Finding the pressure that gives Ti3VN4 (Pm-3m) a chosen maximum atomic spin moment

The aim is to find the pressure at which the maximum atomic spin moment of Ti3VN4 (Pm-3m) reaches 1.202 μB, within 0.007 μB. Calculations with OFR2 in VASP answer this. The search is restricted to 0, 2.5, 5 and 10 GPa, since runs are possible at these settings alone.

A first calculation is made at 5 GPa. It yields 1.131 μB. The value falls short of the target. A second setting, 2.5 GPa, is tried to see how the result responds. It gives 1.165 μB. Following a straight line through the two latest results, the target should lie near -0.2 GPa. The run is made at 0 GPa and yields 1.200 μB. This value is within the tolerance. The search ends after three runs.